At what biaxial strain in the (001) plane does the mean nearest-neighbour distance of Ti2TaNbSi8 (Pm) reach 2.5048 Å within 0.0009 Å? Runs with r2SCAN in VASP settle this. Calculations are available only at 0, +0.5, +1 and +1.5 %, so the answer must be chosen from these settings.

Starting at 0 % gives 2.4982 Å. Because stretching a crystal usually moves its atoms apart, a value that is too low calls for a move to +0.5 %. That setting gives 2.5027 Å. The change was in the right direction yet fell short, and +1 % is tried next, with 2.5070 Å as the result. No available setting meets the target. The results for +0.5 % and +1 %, which are neighbouring settings, bracket 2.5048 Å, but neither lies within the tolerance. The closer is +0.5 %, with 2.5027 Å, and a straight line between the two results reaches 2.5048 Å at about +0.74 %.